The task is to find the share of Sb replaced by P that gives AlGaSbAs (P3m1) a volume per atom of 25.9 Å³. The result may differ from the target by 0.2 Å³. Each run uses r2SCAN in VASP 6.6.1. Runs can be carried out at 0, 33.3, 66.7 and 100 % and at no other settings.

The first run is at 33.3 %. It gives 24.3 Å³. The result is below the target. A single run gives no direction. So a second run follows at 0 %, and it gives 25.8 Å³. That meets the target of 25.9 Å³. No further runs are needed.